## A crystal with a target mean nearest-neighbour distance among crystals of space group Immm

To find which of 14 crystals of space group Immm reaches a mean nearest-neighbour distance of 2.032 Å (within 0.030 Å), I ran SevenNet-0 in SevenNet 0.13.0 on one candidate after another. The mean atomic mass is already known for every candidate, as listed below.

| candidate | mean atomic mass (u) |
|---|---|
| TiGe3O8 | 33 |
| Ta2WMo | 160 |
| NiCu2Rh2 | 78 |
| Zr4HfN5 | 61 |
| Zr2Ti2CrN5 | 40 |
| TiNbB4 | 31 |
| TaW2N3 | 98 |
| Al2InFe3Co6 | 57 |
| Hf2SnO6 | 64 |
| MnFeNi5Pt | 75 |
| Hf2Nb2SiN5 | 64 |
| Si3PbO8 | 35 |
| AlFeF5 | 25 |
| VSn3O8 | 45 |

Earlier results for crystals of space group Immm suggest that the mean nearest-neighbour distance is mostly larger when the mean atomic mass is higher. That guided my choice.

The first run, on NiCu2Rh2, gives 2.461 Å.

This is too high, so a crystal with a lower mean atomic mass is next: TiNbB4, with 31 u. It gives 1.988 Å.

A straight line through the last two results puts the target at a mean atomic mass of about 35 u. Of the candidates left, Si3PbO8 comes nearest with 35 u, and it gives 1.822 Å.

That result for Si3PbO8 goes against the trend, so the mean atomic mass alone doesn't decide it. I continued from this point. To bring the value up, Zr4HfN5 is chosen for its higher mean atomic mass (61 u). Result: 2.287 Å.

A linear estimate from the last two results gives a mean atomic mass of roughly 47 u, so I went with VSn3O8 (45 u), the closest left, and got 2.016 Å.

This crystal is the one I was searching for.